# Finding the share of Te replaced by S that sets the volume per atom of HgTe (zinc blende)

Goal: find the share of Te replaced by S that gives HgTe (zinc blende) a volume per atom of 33.002 Å³, to within 0.500 Å³. Each run is an r2SCAN calculation in the unnamed code. The available settings are 0, 25, 50, 75 and 100 %. No other settings can be run.

At 100 %, the first run gives 26.051 Å³. The first run used an end setting and gave a value that was too low. Only settings on one side remain. The next is 50 %, which gives 30.587 Å³.

A straight line through the last two points gives about 23 %. The nearest available setting is 25 %. It yields 33.001 Å³. This lies within the tolerance of the target. The search took three runs.